## Screening crystals of space group R3m that contain carbon by maximum zone-centre phonon frequency without LO shift

This search looks for a maximum zone-centre phonon frequency without LO shift of 762.97 cm⁻¹, within 10.00 cm⁻¹, among 8 crystals of space group R3m that contain carbon. Each candidate is calculated in turn with PBE in GPAW 26.7.0.

The table gives the mean nearest-neighbour distance of the candidates, taken from earlier calculations.

```
candidate  mean nearest-neighbour distance (Å)
In2CS                                   2.2947
NbSiC2                                  1.9674
VGaC2                                   1.9219
Si6SnC                                  2.1803
ZrSiC2                                  1.9841
TaGaC2                                  2.0334
PbCO3                                   1.5503
MoSiC2                                  1.9379
```

Previous results on crystals of space group R3m that contain carbon indicate that the maximum zone-centre phonon frequency without LO shift is mostly lower where the mean nearest-neighbour distance is larger. The search relies on this trend.

1. The first candidate is VGaC2. Its maximum zone-centre phonon frequency without LO shift comes out as 781.53 cm⁻¹.
2. The result is too high. We therefore pick a crystal with a larger mean nearest-neighbour distance: MoSiC2, at 1.9379 Å. It gives 765.14 cm⁻¹.

This crystal is therefore the one sought, and the search ends.